Target: mean nearest-neighbour distance of ZrHfPb2O6 (P4mm) at 2.1544 Å ± 0.0008 Å. Variable: biaxial strain in the (001) plane. Method MACE-MPA-0, program MACE 0.3.16. Runs are available only at -0.5, 0, +0.5 and +1 %.

Start at 0 %. Result: 2.1598 Å.

Value so far is too high. Since stretching a crystal usually moves its atoms apart, the next setting is -0.5 %, which gives 2.1547 Å. The result is close enough to 2.1544 Å. Search ends.